### Ga3AlAs4 (Amm2): pressure required for a given volume per atom

The question was at which pressure the volume per atom of Ga3AlAs4 (Amm2) would be 21.47 Å³, with a tolerance of 0.10 Å³. It was answered by runs with PBE in VASP 6.6.1. Only the settings 0, 2, 4, 6 and 8 GPa were open to calculation.

At 0 GPa, the starting point, the result was 23.69 Å³.

The result up to this point was too high. Because pressure lowers the volume per atom, the setting was changed to 4 GPa. This gave 22.40 Å³.

A linear estimate from the last two runs gave about 6.9 GPa, and the calculation was therefore made at 6 GPa, the nearest setting, yielding 21.87 Å³.

The straight line through the two most recent results crossed the target near 7.5 GPa. At 8 GPa, the nearest available setting, the result was 21.41 Å³.

This was within the tolerance, and the search ended.